### What share of Nb replaced by V gives NbC (rock salt) the density of states near the Fermi level we are after

The question is simple: for which share of Nb replaced by V does the density of states near the Fermi level of NbC (rock salt) come to 0.36 states/eV per atom, within a margin of 0.01 states/eV per atom? Calculations with PBEsol in Quantum ESPRESSO supply the answer. The choice is limited, as the calculations can be carried out only at 0, 33.3, 66.7 and 100 %.

Starting at 100 %, we obtain 0.54 states/eV per atom.

The search began at an extreme setting, and the result came out too high. That leaves settings on one side only. Trying 33.3 % next gives 0.46 states/eV per atom.

That moved in the right direction but fell short, so we go further, to 0 %, and get 0.36 states/eV per atom.

This falls within the tolerance of the target, and the search ends after three runs.

Below, the runs are listed one by one, in the same order as they were performed.

| share replaced (%) | DOS within 0.4 eV of the Fermi level (states/eV per atom) |
|---|---|
| 100 | 0.54 |
| 33.3 | 0.46 |
| 0 | 0.36 |